Using PBE in VASP, we calculate the density of ZrHf3O8 (Amm2) at several settings of the biaxial strain in the (001) plane, looking for the one that gives 9.134 g/cm³ within 0.020 g/cm³. Runs are available at -0.75, 0, +0.75 and +1.5 % and at no other settings.

We start at -0.75 % and get 9.348 g/cm³.
A value that is too high can be corrected with some basic physics: stretching a crystal usually lowers its density. So we move to 0 %. This gives 9.239 g/cm³.
A linear estimate from the last two runs points to about +0.72 %. The nearest setting available is +0.75 %, and there the result is 9.129 g/cm³.
This is within the tolerance of the target, so the search ends here after three runs.

The runs described so far are summarised below, in the order in which they were done.

```
strain (%)	density (g/cm³)
-0.75	9.348
0	9.239
0.75	9.129
```